### On the biaxial strain in the (010) plane required for a given minimum direct gap of Si2GeO6 (C2)

To find the biaxial strain in the (010) plane at which Si2GeO6 (C2) has a minimum direct gap of 6.71 eV (within 0.01 eV), I ran a series of HSE06@PBE calculations in GPAW. Before these calculations, the structures were relaxed with a different method, PBE. No settings other than -1.6, -0.8, 0, +0.8 and +1.6 % can be used for the runs.

At 0 %, the calculation gives 6.67 eV.

The value is below the target. Since one point does not indicate the direction, I tried -0.8 % next, which gave 6.71 eV.

With the result inside the tolerance, the search stops at this point.